# Matching a target elastic constant C11 within crystals of space group P3m1

To find an elastic constant C11 of 45.5 GPa within 8.0 GPa among 10 crystals of space group P3m1, candidates are calculated one at a time with SevenNet-0 in SevenNet.

The table lists the volume per atom of each candidate from previous calculations.

| candidate | volume per atom (Å³) |
|---|---|
| Co7Ag2Sn2Bi | 14.58 |
| PtRhRu2 | 14.53 |
| Zn2SeS | 21.92 |
| GaBP2 | 15.63 |
| Al3CuPt | 15.70 |
| ScAlB2N4 | 9.00 |
| Cd8Te4SeS3 | 31.60 |
| TiAl2CoNi2 | 12.24 |
| AgRh2Ru | 15.07 |
| TiCo3Cu4 | 11.93 |

For crystals of space group P3m1, earlier results indicate that the elastic constant C11 is mostly lower where the volume per atom is larger. This guides the choice. The first candidate, Zn2SeS, gives 98.4 GPa. A larger volume per atom should lower the result, so Cd8Te4SeS3 (31.60 Å³) is calculated next, giving 49.8 GPa. This result is within tolerance of the target, so this is the crystal sought.